Target: a transverse speed of sound of 2.07 km/s, within 0.07 km/s, among 11 crystals of space group Pm-3m. Candidates are calculated one at a time with PET-OMat-S in UPET.

Candidates and their known mean atomic mass:

```
candidate,mean atomic mass (u)
Co4N,49.9
Y4P3N,57.8
YRh3B,81.7
Ni4N,49.8
Fe4N,47.5
Al4TeS3,41.5
V4CN3,32.2
La4Bi3Sb,163.0
GaFe3N,50.3
Mg8SiGe3,36.7
Al4As3P,45.5
```

The choice relies on earlier results for crystals of space group Pm-3m: where the mean atomic mass is higher, the transverse speed of sound is mostly lower. The first candidate is GaFe3N, with a transverse speed of sound of 3.77 km/s. Above target. La4Bi3Sb, whose mean atomic mass is higher at 163.0 u, gives 1.78 km/s. That is too low. Next comes a crystal with a lower mean atomic mass: YRh3B, at 81.7 u. It gives 3.19 km/s. Outcome: no match. Expected mean atomic mass: 81.7 u to 163.0 u, based on results to date and the rule guiding the search. Untried candidates in this interval: none. Closest: La4Bi3Sb, at 1.78 km/s. Total: three runs.